To find the strain along [1-100] under uniaxial stress at which AlW6SiC4 (P-6m2) attains a uniaxial stress of -5.2 GPa, within 0.5 GPa, we performed a series of MACE-MPA-0 calculations with MACE. Since runs are possible only at -2, -1, +1 and +2 %, the answer is restricted to these values.

Starting at +2 %, we obtain 4.4 GPa. It is known that more stretching needs more tensile stress. As the current result was too high, this pointed to +1 % as the next setting, and the run there gave 2.3 GPa. A straight line through the last two results reaches the target at about -2.6 %. The nearest available setting is -2 %, which gives -5.1 GPa. This is close enough to the target of -5.2 GPa to fall within the tolerance, which ended the search.